Matching a required formation energy among crystals that contain strontium

Of 14 crystals that contain strontium, one is sought whose formation energy comes to -0.725 eV/atom, within 0.100 eV/atom. Each candidate is calculated in turn with PBEsol in VASP.

Each candidate's volume per atom, as found in earlier calculations, appears in the table below.

| candidate | volume per atom (Å³) |
|---|---|
| SrHfCd4Sb4 (P2/m) | 26.288 |
| Sr2AlPd2 (Fdd2) | 23.934 |
| SrH2CClO3 (C2/m) | 12.968 |
| SrAg4SbP (R3m) | 20.815 |
| Sr2CuS2O (Immm) | 19.761 |
| SrCaF4 (Imma) | 14.645 |
| Sr3SiS (Imma) | 33.068 |
| SrTaNO2 (Pmc2_1) | 13.123 |
| BaSrZrSnO6 (P4/nmm) | 14.064 |
| SrPt2PbO6 (P-6m2) | 14.001 |
| SrLi4N2 (I4_1/amd) | 13.676 |
| SrEuAu2As2 (P-3m1) | 23.301 |
| SrGa2Te4 (Cccm) | 31.952 |
| SrTiO3 (R-3c) | 11.807 |

Among crystals that contain strontium, a larger volume per atom has mostly gone with a higher formation energy in earlier results, and the search uses this as a guide.

1. First comes Sr2CuS2O. Its formation energy is -1.653 eV/atom.
2. Since the value lies below the target, SrHfCd4Sb4 is chosen next for its larger volume per atom of 26.288 Å³. It yields -0.213 eV/atom.
3. By a linear estimate, the target lies at a volume per atom of about 23.967 Å³. The next candidate is Sr2AlPd2, nearest at 23.934 Å³, with a result of -0.642 eV/atom.

Its result meets the target of -0.725 eV/atom within the tolerance, and the search among the crystals ends.